The task: find, among 10 crystals that contain tin, one with a band gap of 3.1 eV, to within 0.1 eV. Each candidate is calculated separately with RPBE in VASP.

Earlier calculations give the formation energy of each candidate:

\begin{tabular}{lrr}
\hline
candidate & structure & formation energy (eV/atom) \\
\hline
HfRuSn2O6 & P4/mmm & -1.4646 \\
BeCdSn2P4 & I-4 & -0.1360 \\
Pd3Sn & Cu3Au type & -0.4892 \\
Ni3SnPbS2 & R-3m & -0.2929 \\
CuAgSn2 & Pnnm & 0.0476 \\
HfTiSn2O6 & P4/mmm & -2.1379 \\
CuPdSn2 & Pnnm & -0.2546 \\
ZrHfGeSnO8 & I-4 & -2.3328 \\
Si22GeSn & P1 & 0.0341 \\
ZrSnO3 & cubic perovskite & -2.1827 \\
\hline
\end{tabular}

For crystals that contain tin, a higher formation energy mostly means a smaller band gap. We use this to choose the next candidate.

We start with BeCdSn2P4. The result is 0.7 eV. Below the target. Next candidate: ZrSnO3, with a lower formation energy of -2.1827 eV/atom. Result: 1.8 eV. This is too low. So the next crystal should have a lower formation energy. We take ZrHfGeSnO8, with formation energy -2.3328 eV/atom. It gives 3.1 eV. This crystal meets the target of 3.1 eV. The search ends after three runs.